Target: density = 7.09 g/cm³ ± 0.10 g/cm³. Candidates: 9 crystals that contain zirconium. Method: MACE-MPA-0 in MACE, one candidate per run.

Values of mean atomic mass, already known for all candidates, are as follows.

```
candidate,structure,mean atomic mass (u)
ZrCu2Ag,Heusler,81.5
Ba4Zr2HfTiO12,I4mm,57.5
BaZr2SnO6,Cmcm,53.4
ZrAl3,Cu3Au type,43.0
Zr2TlSbO6,Amm2,60.5
Zr2Ni2SiGe,Pmn2_1,66.8
Zr2Hf2N3,R3m,83.1
ZrVC2,P4/mmm,41.5
ZrTi4N5,R-3m,35.3
```

Among crystals that contain zirconium, a higher mean atomic mass has in earlier results mostly gone with a higher density. The choice of candidates follows this rule.

Starting with ZrVC2, the calculated density is 6.19 g/cm³. The result falls short of the target. The next candidate has a higher mean atomic mass: BaZr2SnO6 (53.4 u), giving 5.78 g/cm³. The result for BaZr2SnO6 runs counter to the expected trend and moves away from the target, which shows that more than the mean atomic mass is involved. Further candidates are calculated. Since the value lies below the target, Zr2Ni2SiGe is chosen for its higher mean atomic mass of 66.8 u. It yields 7.14 g/cm³. This is the crystal sought. The search is complete after three runs.